### A screen of crystals that contain molybdenum by maximum zone-centre phonon frequency without LO shift

Out of 11 crystals that contain molybdenum, which one has a maximum zone-centre phonon frequency without LO shift of 674 cm⁻¹ (within 30 cm⁻¹)? To find out, we calculated the maximum zone-centre phonon frequency without LO shift for the candidates one after the other, using MACE-MPA-0 in MACE 0.3.16. We start from the volumes per atom of the candidates, which were calculated before:

```
candidate       structure  volume per atom (Å³)
CoMoSi2            P4/mmm                 12.15
Li3InMo2As2O14        P-1                 12.61
MoSn2              I4/mmm                 19.56
Ta4CoRuMo2           R-3m                 15.95
W3MoC4               Imm2                 10.25
MoSi4C5              P3m1                 10.97
TiRu6Mo             P-6m2                 14.36
NbCo6Mo            P4/mmm                 12.05
Ti2Mo2SiGe           P4mm                 15.73
W3Mo4                C2/m                 15.84
HfTa2Mo2C5           C2/m                 11.18
```

Among crystals that contain molybdenum, earlier results show that a lower maximum zone-centre phonon frequency without LO shift is mostly found where the volume per atom is larger. This guided our choice.

For MoSn2, our first candidate, we get a maximum zone-centre phonon frequency without LO shift of 136 cm⁻¹. That falls short of the target. Moving to a smaller volume per atom, we tried TiRu6Mo at 14.36 Å³, which gives 199 cm⁻¹. The value is below the target, so we picked W3MoC4, which has a smaller volume per atom (10.25 Å³). Its result is 660 cm⁻¹. This crystal fits the target of 674 cm⁻¹, and the search ends after three runs.